## Tuning the lattice parameter c of CuRh (Cmmm) through the pressure

At which pressure does CuRh (Cmmm) attain a lattice parameter c of 4.32 Å within 0.01 Å? I address this question with r2SCAN in VASP 6.6.1. Calculations were feasible at 0, 3, 6 and 12 GPa and at no other setting.

A first calculation at 0 GPa results in 4.35 Å. At this point my result was too high. It is known that pressure usually shortens the lattice parameters, so the next setting I chose was 3 GPa, and it yielded 4.32 Å. This is close enough to 4.32 Å to meet the tolerance, and I stopped there.